The band gap of HfSe2 (P2_1/c) is calculated at several values of share of Hf replaced by Ti with SCAN in VASP, until it reaches 0.17 eV to within 0.03 eV. Before these calculations, the structures had been relaxed using r2SCAN. Results can only be obtained for 0, 25, 50 and 75 %.

Starting at 25 %, the result is 0.50 eV. The result exceeds the target, and a second point is needed to see which way to go. At 50 % the value is 0.31 eV. A straight line through the last two runs reaches the target at about 68 %. The nearest available setting is 75 %, which gives 0.18 eV. This lies within the tolerance, so the search ends here.